The task is to find the biaxial strain in the (001) plane at which La2YAl3O9 (P4/mmm) has a mean nearest-neighbour distance of 2.047 Å, within 0.001 Å. The calculations use PBE in the unnamed plane-wave code. Runs are possible only at -0.75, 0, +0.75 and +1.5 %.

The search begins at 0 %, which gives 2.037 Å.

So far the value is too low. It is known that stretching a crystal usually moves its atoms apart. This points to +1.5 % as the next setting. The result is 2.046 Å. The result is close enough to the target. No further runs are needed.